Runs with LDA in SIESTA 5.4.2 are used to find a crystal with an ionisation energy of 5.861 eV, within 0.200 eV. There are 14 films with (100) faces to choose from, and they are calculated one at a time. Before these calculations, all structures were relaxed with r2SCAN. For each candidate, the band gap is already known from previous calculations. The table collects these values.

<table>
<tr><th>candidate</th><th>crystal structure</th><th>film</th><th>band gap (eV)</th></tr>
<tr><td>Na3BiO4(100)</td><td>I-42m</td><td>10.5 Å</td><td>0.84</td></tr>
<tr><td>SiC(100)</td><td>C2/m</td><td>14.9 Å</td><td>0.59</td></tr>
<tr><td>Pb4TeSeS2(100)</td><td>C2/m</td><td>7.0 Å</td><td>0.42</td></tr>
<tr><td>Cd5Se2S3(100)</td><td>I-4m2</td><td>4.2 Å</td><td>2.05</td></tr>
<tr><td>Sr2Ca2BiSbO(100)</td><td>I4mm</td><td>9.5 Å</td><td>0.47</td></tr>
<tr><td>CsAg3S2(100)</td><td>C2/m</td><td>14.6 Å</td><td>0.50</td></tr>
<tr><td>Ga2O3(100)</td><td>C2/m</td><td>6.0 Å</td><td>2.10</td></tr>
<tr><td>Ga2InSb3(100)</td><td>I-4m2</td><td>4.4 Å</td><td>0.79</td></tr>
<tr><td>Ba2Sr2P2O(100)</td><td>I4/mmm</td><td>4.8 Å</td><td>1.45</td></tr>
<tr><td>NaSbO3(100)</td><td>Pnma</td><td>11.0 Å</td><td>0.81</td></tr>
<tr><td>CuAsS(100)</td><td>Pnma</td><td>11.3 Å</td><td>0.24</td></tr>
<tr><td>ZrO2(100)</td><td>C2/m</td><td>19.0 Å</td><td>4.15</td></tr>
<tr><td>Al2Ga3Sb4As(100)</td><td>Imm2</td><td>8.6 Å</td><td>0.54</td></tr>
<tr><td>Ga3Sb2P(100)</td><td>Imm2</td><td>8.3 Å</td><td>0.85</td></tr>
</table>

Within films with (100) faces, the ionisation energy is mostly higher where the band gap is larger. This rule from earlier results directs the search.

Ba2Sr2P2O(100) is calculated first. It gives 1.776 eV. The target is higher than this. A larger band gap is needed. ZrO2(100), with 4.15 eV, yields 7.188 eV. This is above the target. The next crystal is Ga2O3(100), whose band gap of 2.10 eV is smaller. It gives 7.330 eV. The result for Ga2O3(100) departs from the expected trend. The band gap does not account for everything. Further candidates follow. A crystal with a smaller band gap was needed after this high value, and Cd5Se2S3(100), at 2.05 eV, was calculated, giving 6.054 eV. This is within the tolerance. This crystal is the one sought.